# Solving for share of Si replaced by Ge: the band gap of Si4SnC5 (I-4m2)

We look for the share of Si replaced by Ge that brings the band gap of Si4SnC5 (I-4m2) to 1.42 eV within 0.02 eV, using PBE in GPAW. Runs are possible at 0, 25, 62.5, 87.5 and 100 %, and at no other setting.

A first run at 100 % returns 1.46 eV.

The run at the extreme setting returns a value above the target. This leaves settings on one side only, and the next candidate there is 87.5 %. It yields 1.41 eV.

This matches the target 1.42 eV within the tolerance, so no further run is needed. The search uses two runs.

Interpolation between the runs puts exactly 1.42 eV at about 90.0 %.